We have 8 crystals of space group Amm2 and want one whose band gap is 1.0 eV, plus or minus 0.1 eV. One candidate at a time, we calculate it with PBEsol in Quantum ESPRESSO 7.5.

Here's the mean atomic mass of each candidate, known before we start.

| candidate | mean atomic mass (u) |
|---|---|
| Li4Si2PN3 | 15.69 |
| LaNiC2 | 55.41 |
| TiAl2CoNi2 | 46.36 |
| Zr2HfSiO8 | 43.08 |
| Ta2Ru3MoSi3 | 93.92 |
| MgGeO2 | 32.23 |
| VMoSi3Ge | 50.63 |
| MgHfTiO5 | 41.33 |

The choice is guided by earlier results for crystals of space group Amm2, in which a higher mean atomic mass mostly came with a smaller band gap.

The first candidate is TiAl2CoNi2, which gives 0.0 eV. Too low. We go to a lower mean atomic mass and take MgGeO2, whose mean atomic mass is 32.23 u. That gives 1.0 eV. That meets the target of 1.0 eV within the tolerance, so this crystal is the answer. The search took two runs.